This experiment determines, with MACE-MPA-0 in MACE 0.3.16, the pressure at which FeNi (P4/mmm) has a minimum optical phonon frequency within 0.60 cm⁻¹ of 168.03 cm⁻¹. No setting other than 0, 1.5, 3 and 6 GPa can be used in the runs.

Run 1, at 6 GPa, gives 179.18 cm⁻¹.

The first run used an end setting of the range and its result was too high, so only settings on one side remain. The next is 1.5 GPa, which gives 170.54 cm⁻¹.

On a linear estimate the target lies at about 0.2 GPa. Of the settings available, 0 GPa is nearest. It gives 167.68 cm⁻¹.

With this result inside the tolerance, the search is concluded.